Biaxial strain in the (0001) plane as a control parameter for the in-plane stress of InGaZnO4 (R3m)

For InGaZnO4 (R3m), the biaxial strain in the (0001) plane required to bring the in-plane stress to −3.31 GPa, within 0.40 GPa, was established by a series of PBE+D3(BJ) calculations with CP2K. Runs can be performed only at the settings -1.5, -0.75, +0.75 and +1.5 %, and no intermediate values are accessible.

A first run at +1.5 % gave 3.56 GPa. The value obtained so far was too high. Since more stretching needs more tensile stress, the search moved to −0.75 %, which gave −2.00 GPa. The target is reached at about −1.28 % according to a straight line through the last two results. At −1.5 %, the closest available setting, −4.15 GPa was found. No setting was found that meets the tolerance. The results for −1.5 % and −0.75 %, two neighbouring settings, lie on either side of −3.31 GPa. With −4.15 GPa, −1.5 % comes closest. Interpolating linearly between the two results gives an estimate of about −1.21 %.